This search asks which strain along [0001] under uniaxial stress gives SnS2 (P6_3mc) a band gap of 1.068 eV, to within 0.005 eV. Each step is a rev-vdW-DF2 calculation in VASP 6.6.1. Each candidate setting must come from this list: 0, +0.5, +1 and +1.5 %.

The first run, at +0.5 %, gives 1.039 eV. We are below the target but cannot yet tell which way to move, so the next run uses +1 % and returns 1.069 eV. That meets the target of 1.068 eV within the tolerance, so no further runs are needed.